A crystal with a chosen formation energy among crystals that contain zinc

We looked for a crystal among 9 crystals that contain zinc whose formation energy is −0.7053 eV/atom, within 0.0200 eV/atom, calculating one candidate at a time using LDA in CP2K.

The table below gives the mean atomic mass of each candidate, which is known beforehand.

| candidate | mean atomic mass (u) |
|---|---|
| ZrZn3 (Cu3Au type) | 71.84 |
| ZnO (P4_2/mnm) | 40.69 |
| MgZnTe2 (Cm) | 86.22 |
| Zn4TeSeS2 (Pm) | 66.53 |
| Zn3CdSeS3 (P3m1) | 60.46 |
| ZnCd3S4 (P3m1) | 66.36 |
| MgZnSe2 (P3m1) | 61.91 |
| Zn3CdSe8 (R-3) | 78.36 |
| Zn2TeSe (I-42d) | 84.33 |

Earlier data on crystals that contain zinc point the way here. Those with a higher mean atomic mass mostly show a higher formation energy. A first calculation for MgZnTe2 yields a formation energy of −0.5997 eV/atom. That is too high, so a crystal with a lower mean atomic mass comes next: Zn3CdSe8, with a mean atomic mass of 78.36 u. It gives −0.3319 eV/atom. With Zn3CdSe8 the value went the wrong way, contrary to the rule of thumb. Clearly the mean atomic mass does not decide everything, and the search goes on. Since the value is too high, the next candidate should have a lower mean atomic mass. That is ZnCd3S4, at 66.36 u, and it yields −0.7086 eV/atom. So this is the crystal we were after, and no further candidates need checking.